### Finding the biaxial strain in the (001) plane that gives VWSe2N2 (P4/mmm) a target volume per atom

Target: a volume per atom of 13.74 Å³ for VWSe2N2 (P4/mmm), give or take 0.06 Å³. The setting to find is the biaxial strain in the (001) plane. Calculations are done with PBE+D3(BJ) in VASP 6.6.1. The available settings are -3, -1.5, 0, +1.5 and +3 %. There are no runs at any other setting.

At −3 %, the result is 13.43 Å³. We know that stretching a crystal usually gives it more volume. With the current value too low, that points to −1.5 %, and the run there gives 13.73 Å³. That is close enough to 13.74 Å³, within the tolerance, so the search ends after two runs.